Here we search for the share of Ca replaced by Sr that brings the mean nearest-neighbour distance of CaMg2 (P6_3/mmc) to 3.25 Å within 0.01 Å, using PBE in VASP 6.6.1. Only 0, 25, 50, 75 and 100 % can be chosen as settings for a run.

The first run, at 25 %, gives 3.28 Å. Since the result is too high and one run gives no direction, we add a run at 0 %. It gives 3.26 Å. This matches the target of 3.25 Å within the tolerance, so the search stops after two runs.